Target: a mean nearest-neighbour distance of 1.807 Å for TiO2 (Fd-3m), to within 0.001 Å. Variable: biaxial strain in the (110) plane. Calculations: PBEsol, VASP 6.6.1. Calculations are available only at -2.25, -1.5, -0.75 and 0 %.

An initial calculation at −1.5 % gives 1.800 Å. It is known that stretching a crystal usually moves its atoms apart. As the value so far is too low, the search continued with −0.75 %. The result was 1.803 Å. A straight line through the last two results puts the target near +0.25 %. At 0 %, the nearest setting available, the value is 1.807 Å. This meets the target: at 0 %, the value is 1.807 Å. The search took three runs.